Among 12 crystals of three elements, the search looks for one whose transverse speed of sound comes to 3.02 km/s, give or take 0.05 km/s, calculating candidates one by one with MACE-MPA-0 in MACE.

Each candidate's volume per atom has been calculated before, and those values are collected below.

| candidate | structure | volume per atom (Å³) |
|---|---|---|
| Al2Co2Cu | P3m1 | 13.361 |
| ZrTaC | P3m1 | 15.125 |
| LaMg2Ge2 | P-3m1 | 25.438 |
| SiSn3C4 | P-43m | 14.777 |
| KCuO | P4/mmm | 20.569 |
| SrLiSn | P6_3/mmc | 28.955 |
| Mn2NiAg | P4/mmm | 14.575 |
| TaSi3C4 | P3m1 | 11.546 |
| Pb4Te3S | Pm-3m | 33.722 |
| YTaO4 | Pbcn | 13.086 |
| HfGeO4 | R-3m | 10.111 |
| Sr3Pt2O7 | C2/m | 14.040 |

Earlier results for crystals of three elements offer a useful guide: among them, a larger volume per atom mostly goes with a lower transverse speed of sound. That pattern shapes the choice of which candidate to try. To start with, Sr3Pt2O7 is calculated and gives 2.55 km/s. Since the value is below the target, the search moves to a crystal with a smaller volume per atom, namely HfGeO4 (10.111 Å³), which gives 3.04 km/s. That falls inside the tolerance, so this is the crystal the search set out to find.